This search asks which share of Cu replaced by Li gives VCu3S4 (P-43m) a formation energy of −0.80 eV/atom, within 0.02 eV/atom. The calculations are done with PET-OMAD-S in UPET. Runs can be done at 0, 33.3, 66.7 and 100 %, but not at any setting in between or beyond.

At 100 %, the first result is −1.09 eV/atom. Starting at one end of the range gave a value below what we want. From here the search can only go one way, so we try 66.7 %. The result is −0.95 eV/atom. A straight line through the last two runs reaches the target at about 31 %. The nearest available setting is 33.3 %, which gives −0.80 eV/atom. That falls close enough to −0.80 eV/atom, and the search is done.